Finding the pressure at which CuRh2Se4 (spinel) attains a target mean nearest-neighbour distance

To find the pressure that gives CuRh2Se4 (spinel) a mean nearest-neighbour distance of 2.3159 Å within 0.0070 Å, I ran a series of PET-OMAD-S calculations with UPET. Only a fixed set of settings could be run, namely 0, 5, 10, 15 and 20 GPa.

I began at 15 GPa, which gave 2.2856 Å.

The last result was too low, and because pressure usually brings the atoms closer together, the following run used 5 GPa. It returned 2.3505 Å.

A straight line through the last two runs reaches the target at about 10.3 GPa. The nearest available setting is 10 GPa, and it gave 2.3151 Å.

The result meets the target of 2.3159 Å within the tolerance, which ended the search after three runs.